Aim: find the pressure at which Mg3Cd3Sb4 (P-42m) has a lattice parameter c of 6.27 Å (tolerance 0.01 Å). Method: PBEsol, run in VASP 6.6.1. Only 0, 1.5, 3 and 6 GPa can be run, and nothing else is available.

Run 1, at 1.5 GPa, gives 6.47 Å. The result is too high, and pressure usually shortens the lattice parameters. Moved to 6 GPa accordingly, which gives 6.27 Å. This is close enough to 6.27 Å, so the search ends here, after two runs.